Which of 11 crystals that contain boron has a formation energy of -0.644 eV/atom, give or take 0.050 eV/atom? To answer this, we calculate the formation energy of one candidate after another, using rev-vdW-DF2 in VASP 6.6.1. The following table shows the volume per atom for each candidate, as obtained in earlier calculations.

```
candidate  structure  volume per atom (Å³)
ScBN2           Pmmn                 9.590
B2SbN           C2/m                12.902
BSbAs2         P-3m1                19.604
Ga3InB2N6       P3m1                11.146
AuBIN           P3m1                18.756
AlB4As2N3         Cm                13.246
GaB2N3          Amm2                10.305
BN               R3m                 8.837
B3SbN4          C2/m                11.061
Sc2AlB3N6       P3m1                10.605
ScB2N3         P-6m2                10.604
```

Earlier results for crystals that contain boron show that those with a larger volume per atom mostly have a higher formation energy, and we use this to guide the choice of candidates. The first candidate is Ga3InB2N6, and the calculation gives 0.176 eV/atom. The result lies above the target. Following the rule of thumb, we pick a crystal whose volume per atom is smaller, namely ScBN2 (9.590 Å³), and obtain -0.989 eV/atom. From the last two results, a linear estimate gives a volume per atom of roughly 10.051 Å³. Among the candidates left, GaB2N3 is nearest with 10.305 Å³. The result is -0.893 eV/atom. Since we are below the target, the next candidate should have a larger volume per atom. We choose B3SbN4, whose volume per atom is 11.061 Å³, and get -0.657 eV/atom. This is the crystal we wanted, found after four runs.